# The volume per atom of BiTeCl (P6_3mc) as a function of strain along [0001] under uniaxial stress

At which strain along [0001] under uniaxial stress does the volume per atom of BiTeCl (P6_3mc) come to 33.21 Å³, to within 0.02 Å³? This question is addressed through r2SCAN+D3(BJ) calculations carried out in VASP. Calculations can be carried out only at the following settings: -0.75, 0, +0.75 and +1.5 %.

The initial run was made at 0 % and produced 33.06 Å³.

The value obtained so far is too low. Since stretching a crystal usually gives it more volume, the next run was made at +1.5 %, which gives 33.38 Å³.

A straight line through the last two runs reaches the target at about +0.70 %. The nearest available setting is +0.75 %, which gave 33.22 Å³.

This lies within the tolerance of the target, and the search is concluded after three runs.